This section looks for the pressure at which CdSnO2 (P4mm) has a mean nearest-neighbour distance of 2.160 Å. A deviation of 0.001 Å is allowed. The calculations use LDA in CP2K. We were limited to runs at 0, 1.5, 3 and 4.5 GPa.

The search begins at 0 GPa. Here the result is 2.178 Å. So far the result is too high. Since pressure usually brings the atoms closer together, the next setting should be 1.5 GPa. The run with 1.5 GPa gives 2.170 Å. I drew a straight line through the last two results. It meets the target at about 3.4 GPa. The nearest setting is 3 GPa, which gives 2.165 Å. A straight line through the last two runs reaches the target at about 4.5 GPa. The nearest available setting is 4.5 GPa. It gives 2.161 Å. This result is within the tolerance of the target. The search ends here.